### Ge (P4_32_12): finding the biaxial strain in the (100) plane that gives the wanted extinction coefficient at 589 nm

The task: find the biaxial strain in the (100) plane at which Ge (P4_32_12) has an extinction coefficient at 589 nm of 0.572, within 0.020. We use r2SCAN (shifted to the revPBE0 gap) in VASP for each run. Pick from -1.5, 0, +1.5 and +3 %. Those are the only settings we can run.

The first try is at 0 %, and it gives 0.522. We are below the target, but one run gives no direction. The second run, at +1.5 %, gives 0.567. This is close enough to the target of 0.572, and we stop after two runs.